The goal: among 12 crystals of three elements, find a minimum optical phonon frequency of 21.0 cm⁻¹. Within 4.0 cm⁻¹ is fine. The minimum optical phonon frequency comes from PET-OMat-S, run in UPET, candidate by candidate.

We already know the bulk modulus of each candidate from earlier calculations. Here they are.

| candidate | structure | bulk modulus (GPa) |
|---|---|---|
| TaMnAl10 | P312 | 106.32 |
| Co2TeC | Pmn2_1 | 138.05 |
| InAu2Sb3 | Imm2 | 55.32 |
| RuMo5N6 | P-3m1 | 328.40 |
| Ba2MnO3 | C2/c | 64.55 |
| TiV3Cr8 | P-4m2 | 203.67 |
| CoRu2Si6 | P-3m1 | 163.11 |
| AlNiPt | P3m1 | 172.10 |
| NbVO4 | I4_1md | 193.89 |
| CaZn3Ga | I4mm | 55.61 |
| HfTi3N2 | Amm2 | 191.70 |
| TiNbN | P3m1 | 204.19 |

Earlier results on crystals of three elements tell us something. Bulk moduli and minimum optical phonon frequencies mostly rise together there. A higher bulk modulus points to a higher minimum optical phonon frequency. That guides the search.

Let's begin with TiV3Cr8. We get 161.6 cm⁻¹.

Too high. So next we want a lower bulk modulus. That's InAu2Sb3, at 55.32 GPa. It gives 18.9 cm⁻¹.

That is close enough to 21.0 cm⁻¹. We are done after two runs.